### A crystal with the wanted Fermi velocity among crystals of the CdI2 type

Goal: among 9 crystals of the CdI2 type, find one with a Fermi velocity of 5.74 ×10⁵ m/s (tolerance 0.20 ×10⁵ m/s). Each candidate is calculated separately in FLEUR at the PBE level. All calculations start from structures relaxed with rev-vdW-DF2.

For each candidate the table gives the mean atomic mass, which is known beforehand.

```
candidate  mean atomic mass (u)
FeTe2                    103.68
PtTe2                    150.09
NiTe2                    104.63
FeI2                     103.21
TiTe2                    101.02
FeBr2                     71.88
GeSe2                     76.86
FeCl2                     42.25
PdTe2                    120.54
```

Earlier results for crystals of the CdI2 type show that those with a higher mean atomic mass mostly have a higher Fermi velocity. This guides the choice.

First candidate: FeI2, with a Fermi velocity of 1.11 ×10⁵ m/s. To bring the value up, PtTe2 is chosen (mean atomic mass 150.09 u, higher). Result: 5.71 ×10⁵ m/s. It meets the target of 5.74 ×10⁵ m/s. This is the crystal sought.